**Setting the mean nearest-neighbour distance of Pd4Si3Ge (Pm) through the biaxial strain in the (010) plane**

The question is at which biaxial strain in the (010) plane the mean nearest-neighbour distance of Pd4Si3Ge (Pm) reaches 2.468 Å, within 0.001 Å. It is answered by calculations with PBE in VASP. At settings other than -3, -2, -1 and 0 %, no runs could be done.

A first run is made at -1 %. It gives 2.460 Å. The current result is too low, and stretching a crystal usually moves its atoms apart. This fixes the side on which the next setting is chosen. At 0 % the calculation gives 2.468 Å. At 0 % the value is 2.468 Å, which satisfies the target. In all, two runs were required.